The aim is to find, among 10 sheets that contain oxygen, a crystal whose work function is 5.17 eV within 0.08 eV. We calculate one candidate after another, using PBEsol in VASP. Before starting, we gather the mean nearest-neighbour distances of the candidates from earlier calculations, as shown in the table below.

| candidate | mean nearest-neighbour distance (Å) |
|---|---|
| CoClO | 1.99 |
| V2GeO2 | 1.91 |
| Cu4S3O | 2.11 |
| V2FeO6 | 1.91 |
| Nb2GeO2 | 2.06 |
| Ta2GeO2 | 2.06 |
| NbWO4 | 2.03 |
| Cu2SO | 2.12 |
| NbMoO4 | 2.03 |
| Pt2WO6 | 2.01 |

Within sheets that contain oxygen, earlier results show the mean nearest-neighbour distances and work functions mostly moving in opposite directions, with a larger mean nearest-neighbour distance usually meaning a smaller work function. This is what guides our choice. Pt2WO6 goes first, with a work function of 7.10 eV. The value is too high. Cu2SO has a larger mean nearest-neighbour distance, namely 2.12 Å, so it comes next, giving 5.18 eV. Its value matches the target of 5.17 eV within the tolerance, so this is the crystal the search was meant to find.